For ZrTa2Nb3N6 (Cm), the strain along [001] under uniaxial stress is varied until the volume per atom comes to 10.805 Å³ within 0.010 Å³. Runs use UPET with PET-MAD-S 1.6. Only the settings -1.5, -0.75, 0, +0.75 and +1.5 % are available for runs.

The first run, at 0 %, gives 10.858 Å³. So far the value is too high. Given that stretching a crystal usually gives it more volume, -1.5 % is run next and produces 10.762 Å³. Drawing a straight line through the last two runs puts the target at about -0.83 %. The run at -0.75 %, nearest to it, gives 10.809 Å³. This is within the tolerance, so the search ends.